To find a density of 7.633 g/cm³, within 0.300 g/cm³, among 9 crystals of two elements, I ran PW91 calculations in Quantum ESPRESSO for one candidate after another.

Below, the candidates are listed with their mean atomic mass, known in advance.

| candidate | mean atomic mass (u) |
|---|---|
| InRu (CsCl type) | 107.94 |
| SiO2 (fluorite) | 20.03 |
| ScBi (rock salt) | 126.97 |
| CuSn (NiAs type) | 91.13 |
| ScAg (CsCl type) | 76.41 |
| HfO2 (P4_2/nmc) | 70.16 |
| NaI (rock salt) | 74.95 |
| TiAl (P4/mmm) | 37.42 |
| TaSi2 (I4/mmm) | 79.04 |

For crystals of two elements, previous results indicate that the mean atomic mass and the density tend to rise together: where the mean atomic mass is higher, the density is mostly higher as well. This informs the order of candidates.

The first candidate is NaI, with a calculated density of 3.575 g/cm³. The value is too low. Moving to a higher mean atomic mass, the next candidate was InRu, with 107.94 u, and it gave 10.643 g/cm³. A linear estimate from the last two results points to a mean atomic mass near 93.89 u. The closest remaining candidate is CuSn, at 91.13 u, which gives 7.831 g/cm³. This is the crystal in question, and the search ends after three runs.